# Debye temperature target across crystals that contain vanadium

This search looks for a crystal among 13 crystals that contain vanadium whose Debye temperature comes to 824 K, to within 20 K. Each is calculated in turn with PBEsol in the unnamed plane-wave code.

Volume per atom of the candidates, from earlier calculations:

| candidate | structure | volume per atom (Å³) |
|---|---|---|
| V12AlSn3 | Fm-3 | 14.43 |
| VAlC2 | R-3m | 9.05 |
| V4Fe4BiSb3 | P-43m | 15.88 |
| Ti2NbVN4 | Cmmm | 9.39 |
| LuV4AgO12 | P-1 | 14.63 |
| V2Ir3Ru3 | R-3m | 13.45 |
| HfVSn2O8 | Immm | 11.67 |
| Ti2VSi4Ge2 | C222 | 13.89 |
| V4C3O | Cmmm | 8.84 |
| ZrVC | R3m | 13.52 |
| TaVC2 | P-3m1 | 10.38 |
| VMo2SiC4 | P3m1 | 11.65 |
| VW3N4 | P-6m2 | 9.66 |

Guide for the selection: in earlier results for crystals that contain vanadium, volumes per atom and Debye temperatures mostly move in opposite directions. The first crystal calculated is V2Ir3Ru3, with a Debye temperature of 488 K. Result too low. Next candidate VW3N4, volume per atom 9.66 Å³, smaller than before. Result 600 K. The result is below target, so V4C3O, with a smaller volume per atom of 8.84 Å³, is next. It gives 892 K. Linear estimate: volume per atom near 9.03 Å³. VAlC2, at 9.05 Å³, is nearest among those left and gives 908 K. VAlC2 moves away from the target despite its volume per atom. The rule of thumb is only rough. Result too high. Next candidate Ti2NbVN4, volume per atom 9.39 Å³, larger than before. Result 835 K. This crystal meets the target within tolerance. The search stops here.